# Screening crystals of space group Cmcm for a target refractive index

Target: a refractive index of 1.69, within 0.02, among 9 crystals of space group Cmcm. Candidates are calculated sequentially with PBEsol in VASP. Earlier calculations give the following values of band gap for the candidates.

```
candidate  band gap (eV)
Na2TeO4             2.18
CsCu2Cl3            1.94
LiTaO3              3.65
SrHfO3              3.96
RbAuSe              1.67
PbBiClO2            1.93
LiMgF3              7.20
LiH2BrO             4.48
SrO2                2.52
```

For crystals of space group Cmcm, earlier calculations indicate that a lower refractive index mostly accompanies a larger band gap. The candidates are ranked accordingly. For the first candidate, CsCu2Cl3, the result is 1.86. The result lies above the target. We therefore move to a larger band gap and try SrO2 (2.52 eV), which gives 1.69. This crystal meets the target of 1.69, which concludes the search after two runs.